## Finding a target mean nearest-neighbour distance among crystals of space group Cm

We search 14 crystals of space group Cm for a mean nearest-neighbour distance of 2.2976 Å within 0.0200 Å, running PET-OMat-S in UPET for one candidate after another. For all candidates, the mean atomic mass is known in advance:

| candidate | mean atomic mass (u) |
|---|---|
| Ti2Nb3CrN6 | 42.54 |
| Pt4Si3Ge | 117.15 |
| Ge13Sn3 | 81.27 |
| YSc4InN6 | 38.97 |
| Si3Ge4SnPbC | 71.27 |
| Zr7HfC5N3 | 57.45 |
| ZnCd9Hg2S12 | 77.62 |
| NbN | 53.46 |
| ZrSi5Ge4C2 | 45.52 |
| Ta2W4C5N | 97.61 |
| Al3Ga2As3P2 | 50.71 |
| Si3Ge8Pb3 | 91.92 |
| ZnIn2TeSe3 | 94.22 |
| SiGe2C3 | 34.90 |

Among crystals of space group Cm, a higher mean atomic mass has mostly gone with a larger mean nearest-neighbour distance in earlier results. The search uses this to pick candidates. Starting with ZnIn2TeSe3, we obtain a mean nearest-neighbour distance of 2.5721 Å. That is too high, so a crystal with a lower mean atomic mass comes next: Zr7HfC5N3, with a mean atomic mass of 57.45 u. It gives 2.3134 Å. With this result, the sought crystal is found and the search is complete.